Among 12 crystals of space group R-3m, I looked for one with a maximum zone-centre phonon frequency without LO shift of 301 cm⁻¹ within 20 cm⁻¹, calculating the maximum zone-centre phonon frequency without LO shift with PBE in Quantum ESPRESSO for one candidate at a time.

Table 1 lists the mean nearest-neighbour distance of each candidate, taken from earlier calculations.

| candidate | mean nearest-neighbour distance (Å) |
|---|---|
| ScGaN2 | 2.1859 |
| K4HgP2 | 2.9323 |
| KAsO2 | 2.3609 |
| InAgO2 | 2.1292 |
| PtSn3S8 | 2.4901 |
| Na2HCl | 2.6276 |
| KYF4 | 2.3174 |
| SnPbTe2 | 3.2240 |
| KBiO2 | 2.5422 |
| Ti2O3 | 1.8193 |
| KSbO2 | 2.4948 |
| Pb2SeS | 3.0346 |

Earlier results for crystals of space group R-3m show that those with a larger mean nearest-neighbour distance mostly have a lower maximum zone-centre phonon frequency without LO shift. I used this trend to guide the choice of candidates.

1. The search opened with ScGaN2, which yielded 622 cm⁻¹.
2. That is too high. Moving to a larger mean nearest-neighbour distance, I calculated K4HgP2, whose mean nearest-neighbour distance is 2.9323 Å, and found 313 cm⁻¹.

This crystal is therefore the one I was looking for.